We determine the strain along [010] under uniaxial stress for which the transverse strain of Nb2PtIrMo4 (Pm) comes to 0.441 %, within 0.040 %, by a sequence of calculations with PW91 in SIESTA 5.4.2. At settings other than -1.6, -0.8, +0.8 and +1.6 %, no runs could be done.

The calculation at +0.8 % serves as a starting point and gives -0.196 %. It is known that a crystal that is stretched in one direction usually shrinks across it. With the current value too low, the search therefore moves to -0.8 %, where the result is 0.206 %. Drawing a straight line through the two most recent results gives an estimate of about -1.74 %. At the nearest available setting, -1.6 %, the value is 0.416 %. Since this value satisfies the tolerance, the search terminates after three runs.